Among 13 crystals of four elements, the task is to find one with a formation energy of -0.3757 eV/atom, within 0.0800 eV/atom. Candidates were run with PBE in CP2K 2026.2, one by one. Earlier calculations give the following values of volume per atom for the candidates.

```
candidate    structure  volume per atom (Å³)
Y2ScGaN4          R-3m                 12.72
CsLaZnTe3         Cmcm                 40.83
ZnPb2TeS2         I4mm                 29.17
Ga2InSb2As        Imm2                 30.02
TaOsBi2O8          I-4                 14.10
AlIn2As2N           Cm                 22.39
Ca2TaAlO6       P4/mmm                 11.76
Al2Ga2InP5         R3m                 22.07
Si3Ge2SnC2        P3m1                 16.25
Ga3In2SbAs4         Cm                 27.51
ScZrTaV           Pmm2                 19.23
Zr4Mo2BN         P-3m1                 16.45
LiZr2PO6        P4/mmm                 13.85
```

Earlier data on crystals of four elements point the way here. Those with a larger volume per atom mostly show a higher formation energy. The first candidate is Ga2InSb2As, whose formation energy comes out at -0.1881 eV/atom. That is too high, so a crystal with a smaller volume per atom comes next: ZnPb2TeS2, with a volume per atom of 29.17 Å³. It gives -0.3134 eV/atom. This crystal meets the target of -0.3757 eV/atom and is the one we wanted. The search took two runs.